Locating the strain along [1-100] under uniaxial stress that yields a desired volume per atom for TiB2 (P6/mmm)

We determine the strain along [1-100] under uniaxial stress at which TiB2 (P6/mmm) attains a volume per atom of 8.320 Å³ to within 0.010 Å³, using PBEsol in GPAW. Runs can be carried out only at -2.4, -1.2, 0, +1.2 and +2.4 %, with no intermediate settings.

The search begins at 0 %, with a result of 8.390 Å³.

-1.2 % is chosen next because the value is too high and stretching a crystal usually gives it more volume. This run gives 8.319 Å³.

This value falls inside the tolerance, which concludes the search.